Using PBE in SIESTA 5.4.2, we look for the strain along [001] under uniaxial stress at which K2MgHfO4 (C2/m) reaches a minimum direct gap of 3.77 eV, allowing 0.01 eV either way. Runs can only be done at the following settings: -2, -1, 0, +1 and +2 %.

Starting at -2 %, we get 3.72 eV.

The first run already used the setting at one end of the range, and the result came out too low. That leaves only the settings on one side, so the next run uses -1 %, which gives 3.77 eV. The target of 3.77 eV is met within the tolerance, and the search ends here.